Which strain along [0001] under uniaxial stress sets the uniaxial stress of Al2GaAs2P (P3m1) to a given value

Calculations with PET-MAD-S 1.6 in UPET 0.3.1 were used to find the strain along [0001] under uniaxial stress at which the uniaxial stress of Al2GaAs2P (P3m1) is 1.047 GPa, within 0.200 GPa. The setting can only take the values -1.5, -0.75, +0.75 and +1.5 %.

A first run at -1.5 % yields -2.046 GPa. Current result: too low. More stretching needs more tensile stress, so the correction points one way, and +0.75 % is the next run. It gives 0.955 GPa. This meets the target within the tolerance. Total: two runs.